Finding the pressure at which AlAuTeSe (P4mm) reaches the wanted lattice parameter a

Goal: the pressure at which the lattice parameter a of AlAuTeSe (P4mm) reaches 3.91 Å, within 0.01 Å. Calculations with PBEsol in GPAW answer this. The available settings are limited to 0, 2, 4 and 8 GPa.

The first run, at 8 GPa, gives 3.83 Å.

It is known that pressure usually shortens the lattice parameters. With the value too low, the next setting is 2 GPa, and it gives 3.90 Å. The run at 2 GPa gives 3.90 Å, which meets the target. The search ends after two runs.